## Screening crystals that contain zinc for a given formation energy

The question was which of these 14 crystals that contain zinc reaches a formation energy of -1.55 eV/atom, give or take 0.10 eV/atom. I worked through them one by one with PET-MAD-S 1.6+D3(BJ) in UPET 0.3.1. The mean atomic mass is already known for every candidate, and I list it below.

| candidate | mean atomic mass (u) |
|---|---|
| Zn3HgS4 (P3m1) | 65.6 |
| BaZn2F6 (P-3m1) | 42.5 |
| ZnS (rock salt) | 48.7 |
| Ca2Zn2SeS3 (P3m1) | 48.3 |
| ZnGeS3 (R3c) | 46.8 |
| MgZnPF (P-6m2) | 34.9 |
| ZnAl2P2I2 (Fmm2) | 62.2 |
| MgZnF4 (I4_1md) | 27.6 |
| Zn3HgTe2Se2 (Pmm2) | 101.2 |
| ZnCd2Te3 (Cc) | 112.2 |
| Sr2ZnS3 (Pnma) | 56.1 |
| ZnS (NiAs type) | 48.7 |
| ZnS (P6_3/mmc) | 48.7 |
| ZnInAsSe (R3m) | 83.5 |

I chose with one rule in mind: for crystals that contain zinc, earlier results show the mean atomic mass and the formation energy mostly rise together, so a higher mean atomic mass points to a higher formation energy. For BaZn2F6, my first calculation, I got -2.99 eV/atom. Too low. Next I took ZnInAsSe, whose mean atomic mass is higher (83.5 u), and got -0.56 eV/atom. A straight line through the last two results puts the target at a mean atomic mass of about 66.8 u. Of the crystals left, Zn3HgS4 comes nearest (65.6 u), and it gave -0.83 eV/atom. The result exceeded the target, and a candidate with a lower mean atomic mass was chosen, Ca2Zn2SeS3 at 48.3 u. This gave -1.50 eV/atom. So this is the crystal I was looking for, and I stopped after four runs.